Screening of crystals of space group R32 with respect to band gap

Which of 10 crystals of space group R32 has a band gap of 3.4 eV, within 0.2 eV, was determined by calculating the band gap of the candidates one by one with HSE06 in VASP 6.6.1. The structures used here were obtained from a preceding relaxation with PBE.

Values of the mean atomic mass, available for all candidates beforehand, are collected below.

| candidate | mean atomic mass (u) |
|---|---|
| SnPbO3 | 74.8 |
| LaScAl2O6 | 33.4 |
| CeGa2PbO6 | 58.3 |
| SrSnBi2O6 | 72.0 |
| LuAlO3 | 50.0 |
| LaIn3B4O12 | 35.9 |
| ZrAl2PbO6 | 44.8 |
| SrSc2SnO6 | 39.2 |
| YGa3B4O12 | 26.7 |
| HfAl2PbO6 | 53.6 |

Candidates were selected with the help of earlier results for crystals of space group R32, which show that a higher mean atomic mass mostly coincides with a smaller band gap.

Initially, SrSnBi2O6 was calculated, and its band gap was found to be 1.6 eV. Since the value fell short of the target, CeGa2PbO6, with a lower mean atomic mass of 58.3 u, was calculated next, yielding 1.4 eV. The result for CeGa2PbO6 moved away from the target, contrary to the rule of thumb, which indicates that the mean atomic mass is not the only factor. The search was nevertheless continued. Since the value fell short of the target, ZrAl2PbO6, with a lower mean atomic mass of 44.8 u, was calculated next, yielding 3.3 eV. Agreement within the tolerance was thereby obtained, and the search among the crystals was ended after three runs.